Using PBE in VASP, we look for the pressure that brings the mean nearest-neighbour distance of TiTaCuRu (F-43m) to 2.678 Å, within 0.001 Å. We restrict the search to 0, 2, 4 and 6 GPa, since these are the only settings at which a run is possible.

We begin at 2 GPa, which gives 2.695 Å. The value so far is too high. Since pressure usually brings the atoms closer together, we move to 6 GPa, which gives 2.678 Å. With this value inside the tolerance, the search is complete after two runs.